**Choosing the pressure for K4ZnAs2 (R-3m) to reach a set density**

The target is a density of 2.49 g/cm³ for K4ZnAs2 (R-3m), to within 0.01 g/cm³. Runs with r2SCAN in VASP 6.6.1 at different values of the pressure are used to locate it. Only the settings 0, 0.5, 1 and 1.5 GPa were available for the runs.

Starting at 0 GPa, we obtain 2.42 g/cm³. With the value too low, the choice of the next setting follows from the fact that pressure raises the density. Accordingly, 1 GPa is tried next, and it yields 2.55 g/cm³. Based on a linear estimate through the last two runs, the target should lie at about 0.54 GPa. At 0.5 GPa, the nearest available setting, the result is 2.49 g/cm³. The search is therefore complete after three runs.